# Setting the density of TaP (I4_1md) by adjusting the strain along [001] under uniaxial stress

We want the strain along [001] under uniaxial stress at which TaP (I4_1md) has a density of 11.504 g/cm³, give or take 0.010 g/cm³, and find it with PBEsol in the unnamed plane-wave code. The runs are restricted to -2, -1, 0, +1 and +2 %. No other settings can be used.

We start at 0 %, which gives 11.392 g/cm³.

So far the result is too low, and we know that stretching a crystal usually lowers its density. That points to -1 % as the next setting. It gives 11.448 g/cm³.

From a straight line through the last two runs, the target should lie near -2.0 %. A run at -2 %, the nearest setting on offer, gives 11.500 g/cm³.

This meets the target of 11.504 g/cm³ within the tolerance, so no further runs are needed.